# On the choice of biaxial strain in the (001) plane for a given volume per atom of Si5GeN8 (I-4)

At what biaxial strain in the (001) plane does Si5GeN8 (I-4) attain a volume per atom of 10.82 Å³, to within 0.01 Å³? Calculations with GFN1-xTB in tblite are used to answer this. Calculations are available only at the following settings: -0.8, 0, +0.8 and +1.6 %.

The search begins at 0 %, where the result is 10.65 Å³. The result up to this point is too low. Given that stretching a crystal usually gives it more volume, the setting +0.8 % is examined next. It gives 10.73 Å³. A linear estimate from the last two runs places the target near +1.70 %. The closest setting available is +1.6 %, which yields 10.82 Å³. The target of 10.82 Å³ is thereby met within the tolerance, and the search stops here.